At which biaxial strain in the (001) plane does the minimum direct gap of W2MoO9 (Cmmm) reach 0.917 eV, within 0.010 eV? We answer this with PBE calculations in CP2K 2026.2. The geometries used here come from earlier relaxations with PBEsol. Only the settings 0, +1, +2 and +3 % are available for runs.

We start at +3 % and obtain 0.769 eV. The first result, taken at an end of the range, was too low. This leaves only one direction open. Running with +1 % gives 0.922 eV. The value is close enough to the target, so the search ends after two runs. Between the runs, the value of 0.917 eV itself is reached at roughly +1.07 %.